The question is which biaxial strain in the (001) plane brings the volume per atom of BiVO4 (I4_1/amd) to 14.31 Å³, within 0.05 Å³. Calculations with PBE in GPAW answer it. The set of possible settings is limited to -2.4, -1.2, 0, +1.2 and +2.4 %.

The search starts at 0 %. The result is 14.75 Å³. So far the result is too high. Since stretching a crystal usually gives it more volume, the next setting is −1.2 %. It gave 14.52 Å³.

A straight line through the last two runs reaches the target near −2.3 %. The nearest available setting is −2.4 %. It gives 14.29 Å³. This is close enough to 14.31 Å³. The search is complete.

Below is the full list of runs, from first to last.

```
strain (%)  volume per atom (Å³)
0                          14.75
−1.2                       14.52
−2.4                       14.29
```